For InSb (zinc blende), the mean nearest-neighbour distance depends on the share of In replaced by Ga. We look for the setting that gives 2.6508 Å, within 0.0090 Å, using LDA in VASP 6.6.1. Not every setting can be computed. The runs are limited to 0, 25, 50, 75 and 100 %.

Our first run is at 0 %. It yields 2.7978 Å. The first setting tried was the outermost one available. The value it produced was too high. Only one direction is left open. The next run uses 25 % and returns 2.7062 Å. Drawing a straight line through the last two results, we expect the target near 40 %. We run at 50 %, the closest setting available, and obtain 2.6821 Å. From the last two points, a straight line predicts the target at roughly 82 %. At 75 %, the nearest available setting, we get 2.6553 Å. We are now within the tolerance, and the search is complete.